Which biaxial strain in the (100) plane gives Zr3HfO8 (Pmm2) the wanted volume per atom

Goal: a volume per atom of 11.04 Å³ for Zr3HfO8 (Pmm2), within 0.02 Å³, by choice of biaxial strain in the (100) plane. The runs are done with PET-MAD-S 1.6+D3(BJ) in UPET. The choice of settings is limited to -1.6, -0.8, 0, +0.8 and +1.6 %.

The first run, at 0 %, gives 11.14 Å³. It is known that stretching a crystal usually gives it more volume. The value so far is too high, so the next run uses -0.8 %, with a result of 11.03 Å³. The run at -0.8 % gives 11.03 Å³ and meets the target. In total the search needed two runs. Between the runs, the value of 11.04 Å³ itself is reached at roughly -0.727 %.